For TiW7 (Cmmm), the lattice parameter a depends on share of W replaced by Ta. The aim is a value of 3.1685 Å, within 0.0004 Å. The calculations are done with r2SCAN in the unnamed plane-wave code. The settings at which a calculation may be performed are restricted to 0, 3.57, 7.14 and 14.29 %.

The search begins at 7.14 %. There the value is 3.1742 Å. The value is above the target. The direction is not yet known. A second run at 0 % gives 3.1674 Å. Now the target is enclosed by the runs at 0 % and 7.14 %. The next setting, 3.57 %, sits between them. It gives 3.1693 Å. The search ends without a match. 0 % and 3.57 % are neighbouring settings. Their results bracket 3.1685 Å. Both miss the tolerance. 3.57 % comes closest, with 3.1693 Å. Linear interpolation puts the target at about 2.1 %.